## Setting the density of NaLiTaNbO6 (C2) by biaxial strain in the (100) plane

We want the biaxial strain in the (100) plane at which NaLiTaNbO6 (C2) has a density of 5.13 g/cm³, give or take 0.02 g/cm³. I used PBE in VASP to find it. At the moment the only settings I can compute are -2, -1, 0, +1 and +2 %.

At +2 %, the first result is 4.81 g/cm³.

The current value is too low. The relevant fact here is that stretching a crystal usually lowers its density. Following it, the next setting is 0 %. That run gives 4.96 g/cm³.

A straight line through the last two runs reaches the target at about -2.3 %. The nearest available setting is -2 %, which gives 5.12 g/cm³.

That is close enough to the target of 5.13 g/cm³, and I stopped there.